Search over the strain along [1-100] under uniaxial stress for a target minimum direct gap of SiGe3O8 (R-3)

The strain along [1-100] under uniaxial stress at which the minimum direct gap of SiGe3O8 (R-3) reaches 1.642 eV, within 0.001 eV, is sought by calculations with PBEsol in VASP 6.6.1. Calculations are available for -1.6, -0.8, 0, +0.8 and +1.6 % only.

The first calculation, at 0 %, results in 1.635 eV.

Too low a value is obtained, so a second run is made at +1.6 % to establish the direction. The result is 1.497 eV.

A step in the wrong direction was made, and the search therefore continues at −0.8 %, on the other side, giving 1.639 eV.

The change was in the right direction but too small. A run further on, at −1.6 %, gives 1.642 eV.

This result lies within the tolerance, so no further runs are made.